## Tuning the in-plane stress of Sr3Ru2SnO9 (Cmmm) by biaxial strain in the (001) plane

The in-plane stress of Sr3Ru2SnO9 (Cmmm) is to reach 4.8 GPa, within 0.5 GPa, by a suitable choice of biaxial strain in the (001) plane. Calculations with PBE in VASP find it. The available settings are limited to -1.5, -0.75, +0.75 and +1.5 %.

We begin at +0.75 % and obtain 2.5 GPa.

With the value too low and given that more stretching needs more tensile stress, the search moves to +1.5 %. Result: 4.8 GPa.

This is within the tolerance, and the search stops here, after two runs.